**Looking through crystals of two elements for the minimum direct gap we are after**

Here is the question. Which of these 9 crystals of two elements has a minimum direct gap of 3.396 eV, within 0.100 eV? We calculate the minimum direct gap one candidate at a time, with mBEEF in VASP 6.6.1. Before these calculations, the crystal structures had been relaxed. The method for that was HSE06.

Each candidate comes with a known mean atomic mass. The table shows these values.

```
candidate            mean atomic mass (u)
ZrO2 (Pca2_1)                        41.1
In2S3 (Cc)                           65.2
TiO2 (Pnma)                          26.6
Li2O (antifluorite)                  10.0
ZnS (P6_3mc)                         48.7
TeO2 (P4_12_12)                      53.2
ZnSe (R3m)                           72.2
ZnTe (P6_422)                        96.5
HfO2 (P2_1/c)                        70.2
```

Among crystals of two elements, earlier results link the two properties. A higher mean atomic mass mostly comes with a smaller minimum direct gap. That guides the next choice. The first candidate is Li2O. Its minimum direct gap comes out at 6.544 eV. Too high. We move to TeO2, whose mean atomic mass is higher at 53.2 u. That gives 3.373 eV. That is close enough to the target. This crystal is the one, and it took two runs to find.